### On the strain along [010] under uniaxial stress needed for a given transverse strain in WMo (Amm2)

For WMo (Amm2), the aim is a transverse strain of −0.185 %, within 0.040 %, and the strain along [010] under uniaxial stress needed for it is sought through calculations with PBEsol in VASP 6.6.1. Runs could be performed at -1.5, -0.75, +0.75 and +1.5 % and at no other settings.

To begin with, a run at −0.75 % gives 0.204 %. The value so far was too high. Since a crystal that is stretched in one direction usually shrinks across it, the next run moved to +1.5 %, which gave −0.389 %. On a straight line through the two latest results, the target falls at about +0.73 %, and the run at +0.75 %, the nearest available setting, gives −0.196 %. The result falls within the tolerance, which concluded the search.